Which isotropic strain gives SiO2 (rutile) a band gap of 5.3 eV, allowing 0.1 eV? The answer comes from calculations with PBEsol, run in the unnamed code. Runs can only be done at -3, -2.4, -1.8, -1.2, -0.6 and 0 %. Nothing in between is available.

A first run at −0.6 % gives a value of 5.7 eV. The first value lies above the target. Which way to move is not yet known, so a second run follows at −2.4 %, with 6.6 eV. The linear estimate from the last two runs puts the target near +0.20 %. We run at 0 %, the closest setting, and obtain 5.3 eV. This lies within the tolerance, and the search ends.